# Dependence of the lattice parameter b of HfSe2 (Pca2_1) on share of Hf replaced by Ti

Using HSE06 in VASP, we search for the share of Hf replaced by Ti at which HfSe2 (Pca2_1) has a lattice parameter b of 6.1579 Å, to within 0.0090 Å. Calculations are available only at 0, 25, 50, 75 and 100 %.

At 75 %, the first calculation yields 6.1957 Å.

Since the result exceeds the target and the direction of change is not yet known, a second run follows at 25 %, yielding 6.2868 Å.

Drawing a straight line through the last two results gives about 96 % for the target. At 100 %, the nearest setting available, the result is 6.1553 Å.

The target of 6.1579 Å is thus met within the tolerance, and the search stops here.